# Search among crystals of two elements for a crystal with a prescribed elastic constant C12

The search concerned 11 crystals of two elements. An elastic constant C12 of 204.6 GPa, with a tolerance of 9.0 GPa, was to be found, and the candidates were calculated one at a time at the SevenNet-l3i5 level with SevenNet.

The table below gives the volume per atom of each candidate, as obtained in earlier calculations.

```json
[
  {"candidate": "Ge4Sn (I-4m2)", "volume per atom (Å³)": 25.824},
  {"candidate": "Fe5Mo3 (Im-3m)", "volume per atom (Å³)": 12.569},
  {"candidate": "SrMg (CsCl type)", "volume per atom (Å³)": 36.794},
  {"candidate": "MoN (WC type)", "volume per atom (Å³)": 10.288},
  {"candidate": "Co3Ru4 (R-3m)", "volume per atom (Å³)": 12.708},
  {"candidate": "AlCo (CsCl type)", "volume per atom (Å³)": 11.629},
  {"candidate": "VIr3 (Cu3Au type)", "volume per atom (Å³)": 14.156},
  {"candidate": "Si11Pb (P3m1)", "volume per atom (Å³)": 22.240},
  {"candidate": "TiCo3 (Cu3Au type)", "volume per atom (Å³)": 11.686},
  {"candidate": "LuN (rock salt)", "volume per atom (Å³)": 13.438},
  {"candidate": "CoNi3 (Cu3Au type)", "volume per atom (Å³)": 10.844}
]
```

For crystals of two elements, it was found earlier that the elastic constant C12 is mostly lower where the volume per atom is larger. This trend is used in selecting candidates.

The search was started with MoN. Its elastic constant C12 was found to be 274.1 GPa. The value exceeds the target. Accordingly, LuN, whose volume per atom is larger at 13.438 Å³, was calculated next and yielded 95.0 GPa. A linear estimate from the last two results indicated a volume per atom of about 11.510 Å³. The nearest remaining candidate, AlCo (11.629 Å³), yielded 145.3 GPa. The value falls short of the target. Accordingly, CoNi3, whose volume per atom is smaller at 10.844 Å³, was calculated next and yielded 198.5 GPa. The target of 204.6 GPa is thus met within the tolerance, and the search is concluded after four runs.